Which of 13 films with (101) faces that contain silicon has a surface energy of 1.561 J/m², within 0.070 J/m²? We calculate the surface energy with PET-OMat-S in UPET 0.3.1, one candidate at a time. We start from the mean nearest-neighbour distance of each candidate, which earlier calculations have already provided:

```
candidate,crystal structure,film,mean nearest-neighbour distance (Å)
LaMn2Si2(101),I4/mmm,7.4 Å,2.45
Re2Si(101),I4/mmm,11.1 Å,2.53
NiRuSi4(101),P4/mmm,9.6 Å,2.35
PtSi4(101),P4/nbm,5.4 Å,2.42
LaFe2Si2(101),I4/mmm,15.0 Å,2.40
Cu2SiO4(101),I-42m,3.9 Å,1.70
NiSi(101),P4/mmm,10.1 Å,2.41
Ta2Si(101),I4/mcm,5.9 Å,2.57
CoNiSi4(101),P4/mmm,6.2 Å,2.29
Co2NiSi6(101),I4/mmm,11.1 Å,2.30
CeFe2Si2(101),I4/mmm,7.3 Å,2.22
CoIrSi4(101),P4/mmm,12.8 Å,2.31
VMo4Si2Ge(101),I4/mcm,10.8 Å,2.54
```

Among films with (101) faces that contain silicon, earlier results suggest that the surface energy is mostly higher when the mean nearest-neighbour distance is larger. The search makes use of this trend. A first calculation for Cu2SiO4(101) gives 0.469 J/m². The value lies below the target. We therefore choose a crystal with a larger mean nearest-neighbour distance, namely CoNiSi4(101) (2.29 Å), which gives 1.293 J/m². From a linear estimate, a mean nearest-neighbour distance of about 2.48 Å should hit the target. Of the remaining crystals, LaMn2Si2(101) is closest at 2.45 Å, and its result is 1.530 J/m². That is close enough to 1.561 J/m², and the search among the crystals is complete.